This workflow looks for the pressure that brings the band gap of SrSnO3 (cubic perovskite) to 3.08 eV, allowing a deviation of 0.04 eV, and answers the question with r2SCAN calculations in GPAW 26.7.0. No runs can be made between the listed settings, which are 0, 2.5, 5 and 10 GPa.

At 0 GPa, the starting point, the result is 2.31 eV.

With the starting setting at the edge of what is available and its result below the target, the search can only proceed in one direction. It moves to 2.5 GPa, where the calculation returns 2.52 eV.

Drawing a straight line through the two most recent results puts the target near 9.2 GPa, so the next run uses the closest available setting, 10 GPa, and obtains 3.08 eV.

This meets the target within the allowed tolerance, and the search ends with three runs in total.

Each run mentioned above appears in the table below, listed in the order of execution.

| pressure (GPa) | band gap (eV) |
|---|---|
| 0 | 2.31 |
| 2.5 | 2.52 |
| 10 | 3.08 |